A scan over the strain along [1-100] under uniaxial stress to reach a wanted density for HfB2 (P6/mmm)

This search asks which strain along [1-100] under uniaxial stress gives HfB2 (P6/mmm) a density of 11.136 g/cm³, within 0.010 g/cm³. The calculations are done with r2SCAN-L in VASP. Runs can be done at 0, +1, +2 and +3 %, but not at any setting in between or beyond.

Our starting point is 0 %, which gives 11.207 g/cm³. Physics helps here: stretching a crystal usually lowers its density. As the current value is too high, we move to +1 %. The result is 11.131 g/cm³. That meets the target: at +1 % the result is 11.131 g/cm³, after two runs in total.